**Identifying a crystal with a prescribed minimum direct gap among crystals of space group Pmm2 that contain nitrogen**

Which of 8 crystals of space group Pmm2 that contain nitrogen has a minimum direct gap of 1.181 eV, within a tolerance of 0.060 eV? To answer this, the minimum direct gap of individual candidates is calculated in turn with GFN1-xTB in tblite. Earlier calculations provide the mean nearest-neighbour distance for every candidate. These values are collected below.

```
candidate  mean nearest-neighbour distance (Å)
AlB7P4N4                                 1.609
GaB3PN3                                  1.564
B4As3N                                   1.829
B4AsN3                                   1.640
B2PN                                     1.568
AlB3PN3                                  1.561
B4P3N                                    1.795
GaB7P4N4                                 1.611
```

In selecting candidates, use is made of the observation, based on earlier results for crystals of space group Pmm2 that contain nitrogen, that a larger mean nearest-neighbour distance is mostly associated with a larger minimum direct gap. The first candidate is B4AsN3, with a minimum direct gap of 2.414 eV. This value is too high, so a crystal with a smaller mean nearest-neighbour distance is considered next: AlB3PN3, whose mean nearest-neighbour distance is 1.561 Å. It gives 1.081 eV. Linear estimation from the two latest results indicates a mean nearest-neighbour distance of about 1.567 Å. Of those remaining, B2PN (1.568 Å) is the nearest, and it gives 1.386 eV. The result is above the target, which points to a crystal with a smaller mean nearest-neighbour distance. For GaB3PN3, with a mean nearest-neighbour distance of 1.564 Å, the value obtained is 1.182 eV. The deviation from the target lies within the tolerance. This crystal is accordingly the one sought, found after four runs.